Matching a wanted effective hole mass among crystals of space group Pmm2

Which of 14 crystals of space group Pmm2 has an effective hole mass of 1.67 mₑ, within 0.06 mₑ? To answer this, the candidates are calculated one at a time with PBE in VASP 6.6.1.

Earlier calculations give the band gap for every candidate. They are listed below.

```
candidate    band gap (eV)
AuSn2BiO6             0.44
Al3B3AsP5             0.65
Al3In3AsP5            1.21
ZrHf3S8               0.75
Ca2TiSnO6             2.61
Zr2HfSiO8             1.63
YSc2AlGa2N6           1.07
Al3InSb2AsP           0.47
Al5GaSb2As4           1.00
Al3InSb2As2           0.40
Ba2Li2AsP             0.64
BaTiH2S2              0.67
Al3Ga3As5N            0.50
ZrHf2SiO8             1.65
```

Earlier work on crystals of space group Pmm2 gives a rule. A larger band gap mostly means a larger effective hole mass. The search follows this rule. The search starts with Al3Ga3As5N. It gives 0.14 mₑ. This falls short of the target. The next crystal, ZrHf2SiO8, has a larger band gap of 1.65 eV. Its result is 1.49 mₑ. The result is too low. The next candidate is Ca2TiSnO6, with a larger band gap of 2.61 eV. It gives 1.67 mₑ. That matches the target. No further crystal needs to be checked.